Using VASP 6.6.1 with PBE, we searched for the pressure that brought the volume per atom of MgCo4Ge (P-6m2) to 11.32 Å³, within a tolerance of 0.06 Å³. Only the settings 0, 5, 10 and 15 GPa were available for the calculations.

The search began at 5 GPa, which gave 11.74 Å³. The next step followed from the fact that pressure lowers the volume per atom. Given that the value so far was too high, 15 GPa was evaluated and produced 11.15 Å³. A straight line through the last two runs reached the target at about 12.1 GPa. The nearest available setting, 10 GPa, gave 11.43 Å³. Although the target of 11.32 Å³ lay between the results for the neighbouring settings 10 GPa and 15 GPa, neither was within the tolerance, and the search therefore found no suitable setting. The best result was 11.43 Å³, for 10 GPa. Interpolating linearly between the two gave an estimate of about 12.0 GPa.

The runs described above were made in the order shown below.

<table>
<tr><th>pressure (GPa)</th><th>volume per atom (Å³)</th></tr>
<tr><td>5</td><td>11.74</td></tr>
<tr><td>15</td><td>11.15</td></tr>
<tr><td>10</td><td>11.43</td></tr>
</table>